**Finding the pressure that brings BaF2 (fluorite) to a chosen band gap**

We look for the pressure that brings the band gap of BaF2 (fluorite) to 7.4 eV, within 0.1 eV, using PBEsol calculations in VASP. Only the settings 0, 4, 8 and 12 GPa are available for calculation.

The first run, at 0 GPa, gives 6.8 eV. No setting lies past the first one, and that first run gives a value that is too low. The search therefore turns to the remaining side and tries 8 GPa, which produces 7.2 eV. A straight line through the last two runs reaches the target at about 12.0 GPa. The nearest available setting is 12 GPa, and it gives 7.4 eV. This one is within the tolerance, and the search finishes.